The question here concerns NaScO2 (R-3m): for what pressure is its mean nearest-neighbour distance equal to 2.2024 Å, within 0.0020 Å? I address it with PET-OMat-S, as implemented in UPET. Calculations are available only at the following settings: 0, 2, 4 and 8 GPa.

The run at 0 GPa, with which I began, gives 2.2255 Å. The value so far is too high. Since pressure usually brings the atoms closer together, I move to 2 GPa, which gives 2.2135 Å.

From the last two runs, a linear estimate puts the target at roughly 3.8 GPa. At 4 GPa, the nearest available setting, the result is 2.2026 Å. This meets the target of 2.2024 Å within the tolerance, which concludes the search.